The aim is to find the pressure at which the volume per atom of CaMg2Sb2 (P-3m1) reaches 26.115 Å³, to within 0.080 Å³. Calculations with LDA in CP2K 2026.2 are used for this. Runs can be performed only at 0, 1, 2 and 3 GPa.

The first run, at 0 GPa, gives 27.162 Å³.

Because pressure lowers the volume per atom, a value that is too high points towards 2 GPa. That setting yields 26.072 Å³. The result is close enough to the target, and no further runs are needed.